Among 11 crystals of space group Imm2, we look for one with a band gap of 3.3 eV, to within 0.1 eV. Each candidate is calculated in turn, with LDA in VASP 6.6.1. The geometries come from an earlier relaxation with r2SCAN. For each candidate we already know the mean atomic mass, shown in the table below.

```
candidate	mean atomic mass (u)
NaLiC2	13.49
Hf2TiCN2	74.15
Na5LiC6	16.16
AlIn4As5	86.09
CsRbPdIBr5	94.58
Al2Ga3N5	33.32
Mg2Zn2CdS5	45.21
CoNiIrSi6	53.15
Ta2Mo2Si7Ge	68.59
HfSi2PbO8	47.49
MgHg2S3	86.94
```

For crystals of space group Imm2, earlier results suggest a simple rule: a higher mean atomic mass mostly means a smaller band gap. We follow it here.

Starting with Mg2Zn2CdS5, we get 1.9 eV.

Too low, so we move to a lower mean atomic mass and try Na5LiC6 (16.16 u), which gives 3.3 eV.

That matches 3.3 eV within the tolerance, so this crystal is our answer.